We search 12 crystals of two elements for one whose density of states near the Fermi level equals 0.59 states/eV per atom within 0.02 states/eV per atom. Each candidate in turn gets a calculation with PBE+SOC in VASP. The crystal structures come from an earlier relaxation with PBE. Each candidate comes with a known mean atomic mass, as listed below:

| candidate | structure | mean atomic mass (u) |
|---|---|---|
| NbN | P-62m | 53 |
| AgW2 | Fmmm | 159 |
| Li5Sn2 | R-3m | 39 |
| NbW2 | Fmmm | 154 |
| GePb | I-4m2 | 140 |
| SnPb | I-4m2 | 163 |
| TaGe2 | I4/mmm | 109 |
| AgAu | CsCl type | 152 |
| SiPb | I-4m2 | 118 |
| ZrC | rock salt | 52 |
| AgAu | R-3m | 152 |
| MoN | P-62m | 55 |

Earlier results for crystals of two elements guide the search. In these crystals, the density of states near the Fermi level is mostly higher when the mean atomic mass is higher.

The first candidate, NbW2, gives 0.45 states/eV per atom. This is too low, so the next candidate has a higher mean atomic mass: SnPb, with 163 u. It gives 0.58 states/eV per atom. With this result, the search has found the crystal it needs.